The task was to find, by calculation with CHGNet 0.3.0 in the chgnet package, the thickness of a film with (110) faces at which ScN (rock salt) has a mean nearest-neighbour distance of 2.099 Å within 0.004 Å. Keep in mind that we can run it at 6.4, 9.6, 12.8 and 16 Å, and at no other setting.

I started at 16 Å, which gave 2.176 Å. The first run was at one end of the available settings, and its result came out too high. That leaves only the settings on one side, so the next run used 12.8 Å, which gives 2.157 Å. Since the last step helped but didn't go far enough, I continued to 9.6 Å. The result was 2.133 Å. The direction was right, but the step was too small. The next run, at 6.4 Å, gave 2.096 Å. This result is close enough to 2.099 Å, so no further runs are needed. The search took four runs in total.